At which pressure does the volume per atom of Li3Sb (Fm-3m) reach 16.137 Å³, within 0.100 Å³? Calculations with PBEsol in Quantum ESPRESSO 7.5 answer this question. For this search, the permitted settings are 0, 1.5, 3 and 4.5 GPa and no others.

The first run, at 0 GPa, gives 17.091 Å³. So far the value is too high. Since pressure lowers the volume per atom, the next setting lies on the side that corrects this, and 1.5 GPa gives 16.373 Å³. Right direction, not far enough. Going further, to 3 GPa, gives 15.801 Å³. No setting reaches the target. The results for the neighbouring settings 1.5 GPa and 3 GPa lie on either side of 16.137 Å³, but neither is within the tolerance. Closest is 1.5 GPa, at 16.373 Å³. A straight line between the two results crosses 16.137 Å³ at about 2.1 GPa.